Target volume per atom of ZrVN2 (P4/mmm): scan over strain along [110] under uniaxial stress

We searched for the strain along [110] under uniaxial stress that brought the volume per atom of ZrVN2 (P4/mmm) to 10.47 Å³, within 0.01 Å³, using PBEsol calculations in GPAW 26.7.0. Only the settings 0, +0.75, +1.5 and +2.25 % were accessible to the calculations.

At 0 %, the first calculation gave 10.37 Å³. So far the value had been too low. It is established that stretching a crystal usually gives it more volume, so +0.75 % was chosen for the next run, and it gave 10.42 Å³.

A linear estimate from the last two runs put the target at about +1.50 %, so we ran at +1.5 %, the closest setting available. It gave 10.47 Å³. This was within the tolerance, and the search ended there.